Among 10 crystals of space group P6/mmm, I looked for one with a maximum zone-centre phonon frequency without LO shift of 142 cm⁻¹ (within 30 cm⁻¹), calculating candidates one by one with PBEsol in GPAW 26.7.0.

The table below gives the volume per atom of the candidates, taken from earlier calculations.

| candidate | volume per atom (Å³) |
|---|---|
| Ta | 18.04 |
| WO3 | 14.99 |
| AuC6 | 12.30 |
| TaB2 | 9.05 |
| In2Ni3Au | 16.35 |
| Zr | 22.11 |
| YSi2 | 18.62 |
| NbB2 | 9.06 |
| AlB2 | 8.49 |
| ZrB2 | 10.05 |

The choice of the next candidate is guided by earlier results for crystals of space group P6/mmm, in which a larger volume per atom mostly coincided with a lower maximum zone-centre phonon frequency without LO shift.

For the first candidate, WO3, the maximum zone-centre phonon frequency without LO shift comes out as 966 cm⁻¹.

Since the result is above the target, I chose a crystal with a larger volume per atom, namely Zr (22.11 Å³), which gave 148 cm⁻¹.

This crystal is therefore the one that was sought.